Finding the biaxial strain in the (100) plane that gives MoSbP (Cmc2_1) a target volume per atom

We look for the biaxial strain in the (100) plane at which MoSbP (Cmc2_1) has a volume per atom of 17.15 Å³, within 0.03 Å³, and run PBEsol calculations in VASP to find it. A run is possible at -2.4, -1.6, -0.8 and 0 %, and at no setting in between or beyond.

We start at -2.4 % and obtain 16.99 Å³. The current value is too low, and stretching a crystal usually gives it more volume. The search therefore continues with -0.8 %, where it finds 17.32 Å³. From a linear estimate through the last two points, the target lies near -1.62 %. We take -1.6 %, the nearest setting, and get 17.16 Å³. The target, 17.15 Å³, is reached within the tolerance, and the search stops.

The table below gives each run in the sequence in which it took place.

```
strain (%)  volume per atom (Å³)
-2.4                       16.99
-0.8                       17.32
-1.6                       17.16
```